Candidates: 8 crystals that contain niobium. Target elastic constant C11: 253 GPa, within 9 GPa. Method: PET-OMat-S in UPET, one candidate at a time.

Earlier calculations supply the formation energy for each candidate. The table below gives them.

```
candidate,structure,formation energy (eV/atom)
ZrTiNbN3,I4mm,-1.48
Ti2NbCN2,I4/mmm,-1.30
Ta2Nb,P-3m1,0.00
Ta3NbAl8,P3m1,-0.22
NbNiCu2,F-43m,0.02
TiTaNb5N7,I4mm,-1.09
Li3Nb2Ir3B,R3m,-0.17
NbFeBi,half-Heusler,0.08
```

Earlier results for crystals that contain niobium show a trend. Those with a higher formation energy mostly have a lower elastic constant C11. This guides the choice.

1. The opening candidate, ZrTiNbN3, yields 439 GPa.
2. The result exceeds the target. So the search moves to a higher formation energy, picking Ta3NbAl8 (-0.22 eV/atom). The result is 251 GPa.

This is the crystal sought. The search ends after two runs.